The target is an in-plane stress of 0.95 GPa for AlCuSe2 (I-42d). A deviation of up to 0.20 GPa is acceptable. We change the biaxial strain in the (100) plane and calculate with PBEsol in the unnamed plane-wave code. Only the following settings can be chosen for a run: -2, -1, +1 and +2 %.

First we try -2 %. We obtain -1.79 GPa. The current value is too low. Here the physics helps, since more stretching needs more tensile stress. The next setting is therefore +1 %. It gives 0.83 GPa. We have hit the target within the tolerance. The search is over.